The task is to find the number of layers at which PtO2 (P6_3mc) has a minimum direct gap of 4.468 eV, within 0.010 eV, using PBE0@PBE calculations in GPAW. Structural relaxation was done beforehand, with PBE+D3(BJ). Not every setting is open to calculation. Runs can be carried out at 1, 2, 3 and 5 layers only.

The first run, at 5 layers, gives 4.185 eV. A shortfall at the very edge of the range tells us where not to look. The search therefore continues on the one remaining side with 3 layers, which returns 4.273 eV. That was a move in the right direction, only too short. A run further on, at 1 layer, yields 4.464 eV. That meets the target: at 1 layer, the value is 4.464 eV, after three runs in all.